The aim here is to find the biaxial strain in the (010) plane that gives Pt3IrSi4 (Pm) a volume per atom of 14.768 Å³ within 0.030 Å³. All calculations were done with PBE in VASP. Only -2.4, -1.2, 0, +1.2 and +2.4 % can be used as settings.

At 0 %, the first calculation yields 15.088 Å³. The value so far is too high. Since stretching a crystal usually gives it more volume, I moved to −2.4 %, which gave 14.781 Å³. That is close enough to the target of 14.768 Å³, and no further runs were needed.